The aim is to find, among 13 crystals of space group Cmmm that contain chlorine, a crystal with a band gap of 1.7 eV within 0.2 eV. Candidates are calculated one after another with PBEsol in VASP. Below, the formation energy of each candidate is given as found in earlier calculations.

```
candidate      formation energy (eV/atom)
Ag6ICl5                            -0.389
RbKAl2Cl8                          -1.664
Li6ICl5                            -1.750
Cu6ICl5                            -0.218
Li2CoCl4                           -1.305
Cs2InAgBr3Cl3                      -1.324
Cs5Br2Cl3                          -1.951
FeCuCl4                            -0.659
Li2MnCl4                           -1.527
Cs2Ge2BrCl5                        -1.362
Cs2Sn2BrCl5                        -1.460
Li2NiCl4                           -1.349
K6ICl5                             -1.895
```

The choice here is guided by earlier results for crystals of space group Cmmm that contain chlorine: a higher formation energy mostly comes with a smaller band gap.

1. The search begins with Cs5Br2Cl3. Its band gap is 4.7 eV.
2. The result lies above the target. The next candidate therefore has a higher formation energy: Li2CoCl4, at -1.305 eV/atom, which gives 0.0 eV.
3. Next comes Li2MnCl4, whose formation energy of -1.527 eV/atom is closest to the linear estimate of -1.539 eV/atom. Its result is 1.6 eV.

This is the crystal that was sought, and no further candidates need to be checked.